The target is a Fermi velocity of 9.984 ×10⁵ m/s for In2CuAg (Pmm2), with a tolerance of 0.030 ×10⁵ m/s. The pressure is varied between runs, each calculated with LAK in VASP 6.6.1. The crystal structures had previously been relaxed with r2SCAN. At settings other than 0, 4, 8 and 16 GPa, no runs could be done.

At 0 GPa, the first calculation yields 9.566 ×10⁵ m/s.

At the outermost setting the first result falls short of the target. The remaining candidates all lie on one side of it, so 8 GPa follows, with the result 9.981 ×10⁵ m/s.

This result is close enough to the target of 9.984 ×10⁵ m/s, so the search stops here, after two runs in total.